The question is at which biaxial strain in the (001) plane the minimum direct gap of HfGeO4 (Cmmm) reaches 2.56 eV, within 0.01 eV. Calculations with LAK in VASP 6.6.1 answer it. Runs are available only at -1, 0, +1 and +2 %.

The search starts at 0 %. This gives 2.50 eV. This is too low. One run does not show which way to go. So a second run is made at -1 %. It gives 2.56 eV. The result is close enough to the target. The search took two runs.